Selecting one of the crystals of space group P3m1 by volume per atom

This section records a search among 11 crystals of space group P3m1 for one with a volume per atom of 20.28 Å³, within 0.80 Å³. Each candidate was calculated in turn with MACE-MPA-0+D3(BJ) in MACE. I already had the mean atomic mass for each candidate, as given below.

```
candidate   mean atomic mass (u)
MgBeO2                     16.33
GaIn3N4                    58.78
LaInTe3                   127.31
CaMg2BiP                   65.73
SiGe2SnO8                  35.00
Y2CdSe4                    86.59
In2TeSe                   109.05
Al2GaIn3N6                 46.02
MgZnCd2Te4                103.11
YScIn2N4                   52.44
Mg2AsCl                    39.75
```

Among crystals of space group P3m1, earlier results show that those with a higher mean atomic mass mostly have a larger volume per atom. I used this to guide the choice.

The first candidate is GaIn3N4, and its volume per atom comes out as 14.73 Å³. The result lies below the target, so the next candidate was Y2CdSe4, with a higher mean atomic mass of 86.59 u. Its result is 33.02 Å³. The linear estimate from the last two results is a mean atomic mass of about 67.22 u. Among the remaining crystals, CaMg2BiP with 65.73 u is nearest, and its result is 24.64 Å³. I made three runs in total and did not find the crystal I was looking for. By the rule behind the search and the values obtained, its mean atomic mass should lie between 58.78 u and 65.73 u. None of the candidates left untried falls in that window. The nearest value came from CaMg2BiP, with 24.64 Å³.